### Finding the biaxial strain in the (001) plane that gives NiCu2O4 (Imma) a target volume per atom

Target: a volume per atom of 10.110 Å³ for NiCu2O4 (Imma), within 0.005 Å³. The biaxial strain in the (001) plane is varied in PBE runs with VASP. Settings are limited to -1.5, -1, -0.5 and 0 %.

At −0.5 %, the first run gives 10.138 Å³.

The value so far is too high. Since stretching a crystal usually gives it more volume, the next run uses −1 %, which gives 10.108 Å³.

The result is within tolerance, which ends the search after two runs.

Interpolation between the runs puts exactly 10.110 Å³ at about −0.967 %.